This entry records a search among 12 point defects in crystals that contain nitrogen for a gap between filled and empty levels of 4.835 eV, within 0.200 eV. I run HSE06 in VASP 6.6.1 for one candidate at a time. Below is the distance to the site's neighbours of each candidate, taken from earlier calculations.

\begin{tabular}{lrrr}
\hline
candidate & crystal structure & defect & mean distance to neighbours (Å) \\
\hline
CuCSN & R3m & I-doped, cell of 32 atoms & 2.51 \\
Hf3N4 & I-43d & La-doped, cell of 28 atoms & 2.47 \\
BN & zinc blende & In-doped, cell of 54 atoms & 1.90 \\
Mg2PN3 & Cmc2\_1 & 25\% As & 1.78 \\
GeN2 & Pa-3 & As-doped, cell of 24 atoms & 2.08 \\
SiC2N4 & Pn-3m & Ge-doped, cell of 56 atoms & 1.61 \\
Si2SnN4 & Cc & C-doped, cell of 28 atoms & 1.84 \\
Sc2GaIn2N5 & R3m & 20\% C & 2.34 \\
Mg3BN3 & P6\_3/mmc & Se-doped, cell of 56 atoms & 2.43 \\
Si2N2O & Cmc2\_1 & 25\% Ru & 1.91 \\
AgCSN & Pnnm & 25\% Se & 1.81 \\
Si3N4 & Fd-3m & 16.7\% Sb & 1.98 \\
\hline
\end{tabular}

The choice is guided by earlier results for point defects in crystals that contain nitrogen, where a larger distance to the site's neighbours has mostly come with a smaller gap between filled and empty levels. My first calculation is for Si3N4 with 16.7% Sb. The result is 0.000 eV. The result is too low. Next is Mg2PN3 with 25% As, whose distance to the site's neighbours is smaller at 1.78 Å, and it gives 4.809 eV. So this is the one, found after two runs.